Among 16 crystals that contain nitrogen, a crystal is sought whose band gap equals 1.98 eV to within 0.10 eV. Candidates are calculated one after the other with LDA in GPAW 26.7.0. The crystal structures used here had previously been relaxed with PBE.

Prior to the search, the mean atomic mass of each candidate is known. These values are given below.

| candidate | mean atomic mass (u) |
|---|---|
| Ta3N5 (Cmcm) | 76.61 |
| YAlGaN3 (Cm) | 37.94 |
| Al5InN6 (Pm) | 27.81 |
| In6As3P2N (P31m) | 82.47 |
| Al3In2B3N8 (Pm) | 28.44 |
| YAl3Ga2N6 (Cm) | 32.78 |
| LaScGaN3 (P3m1) | 49.27 |
| ScGa5N6 (P3m1) | 39.80 |
| Ga2SbN (P3m1) | 68.80 |
| AlGaInN3 (Cm) | 42.26 |
| Hf2TiCrN4 (P-3m1) | 64.11 |
| GaIn3N4 (P-43m) | 58.78 |
| ZrN (NiAs type) | 52.62 |
| HfGaN2F (P-6m2) | 59.05 |
| GaAlN2 (P3m1) | 31.18 |
| Ga2InN3 (Immm) | 49.38 |

Within crystals that contain nitrogen, earlier results show a smaller band gap mostly accompanying a higher mean atomic mass, which guides the selection.

Starting with Ta3N5, the calculation gives a band gap of 1.11 eV. This is too low, so a crystal with a lower mean atomic mass is taken next: Hf2TiCrN4, whose mean atomic mass is 64.11 u. It gives 0.00 eV. The result for Hf2TiCrN4 moved away from the target, contrary to the rule of thumb, so the mean atomic mass is evidently not the only factor. The search continues. With the value too low, GaAlN2 is chosen next for its lower mean atomic mass of 31.18 u. Its result is 2.77 eV. A straight line through the last two results puts the target at a mean atomic mass of about 40.57 u. Of those left, ScGa5N6 comes nearest (39.80 u), and it gives 1.98 eV. This crystal is therefore the one sought, and the search ends.